At which thickness of a film with (11-20) faces does the mean nearest-neighbour distance of NiPt (R-3m) reach 2.548 Å, within 0.003 Å? Calculations with MEAM in LAMMPS answer this. Calculations can only be carried out at the following settings: 5.4, 6.7, 8 and 9.4 Å.

At 8 Å, the first calculation gives 2.533 Å. The first result falls short of the target. A second point is needed to see the direction, so we calculate at 6.7 Å and get 2.529 Å.

This moved the value the wrong way. A run at 9.4 Å, on the other side, gives 2.547 Å. The search is therefore complete after three runs, with the result within the tolerance.